Calculations with r2SCAN in VASP were used to locate the pressure at which the density of WGeO4 (P4/mmm) came to 9.22 g/cm³, within 0.02 g/cm³. Only the settings 0, 3, 6 and 12 GPa were available for the calculations.

The starting point was 6 GPa, with a result of 9.44 g/cm³.

The value obtained so far was too high. Since pressure raises the density, the search moved to 0 GPa, which gave 9.21 g/cm³.

This value fell within the tolerance, so the search was concluded after two runs.